The strain normal to the plane of CdSiN2 (R3m) depends on the biaxial strain in the (0001) plane. Which biaxial strain in the (0001) plane gives -0.53 %, within 0.05 %? LDA calculations in Quantum ESPRESSO 7.5 are used to find out. Runs are available only at -1, -0.5, +0.5 and +1 %.

The first run is at -1 %. It gives 0.54 %. The value so far is too high. Since a crystal that is stretched in a plane usually gets thinner across it, the next setting is +0.5 %. It gives -0.27 %.

A straight line through the last two runs reaches the target at about +0.98 %. The nearest setting available is +1 %. It gives -0.54 %. That is close enough to -0.53 %. Search done after three runs.

The runs above are collected in the following table, oldest first.

| strain (%) | normal strain (%) |
|---|---|
| -1 | 0.54 |
| 0.5 | -0.27 |
| 1 | -0.54 |